# Setting biaxial strain in its plane so that ZrSn2S6 (single layer) has the wanted minimum direct gap

This search concerns ZrSn2S6 (single layer): which biaxial strain in its plane gives a minimum direct gap of 1.267 eV, within 0.005 eV? Each run is a PBE calculation in ABINIT. We can only run the calculations at -1, -0.5, 0, +0.5 and +1 %.

We start at 0 % and get 1.293 eV. Since the value is too high and one run cannot tell the direction, we also run at -1 %. The result is 1.340 eV. From the last two runs, a linear estimate points to +0.55 %. Rounding to the nearest available setting, we run at +0.5 % and obtain 1.266 eV. That is within the tolerance, and the search ends after three runs.

All runs so far are collected in the following table, in chronological order.

| strain (%) | minimum direct gap (eV) |
|---|---|
| 0 | 1.293 |
| -1 | 1.340 |
| 0.5 | 1.266 |